For ThCu2 (P6/mmm), the share of Cu replaced by Co is changed until the lattice parameter a is 4.234 Å, within 0.005 Å. All runs are done with PBEsol in the unnamed plane-wave code. Only the values 0, 4.17, 8.33 and 16.67 % can be sampled in the calculations.

We start at 0 %. The result is 4.339 Å.

Run one used the outermost setting, and the value came out too high. The remaining settings are all on one side. The search moved to 8.33 %. This run gave 4.283 Å.

The last two runs, joined by a straight line, point to about 15.6 %. At 16.67 %, the nearest available setting, the result is 4.234 Å.

This value is close enough to the target. The search is complete after three runs.